At which pressure does the lattice parameter c of Co3Ru3WMo (P-6m2) reach 4.120 Å, within 0.004 Å? We answer this with calculations using PET-OMAD-S in UPET. Only the settings 0, 5, 10 and 20 GPa can be used for the runs, so we have to pick from this list.

The first run, at 5 GPa, gives 4.141 Å. Our result is too high, so we need to move the setting. We know that pressure usually shortens the lattice parameters. That points us to 20 GPa, which gives 4.085 Å. The linear estimate from the last two runs is about 10.6 GPa. The closest setting we can use is 10 GPa, which gives 4.121 Å. We have hit the target of 4.120 Å closely enough, so no more runs are needed. In total the search took three runs.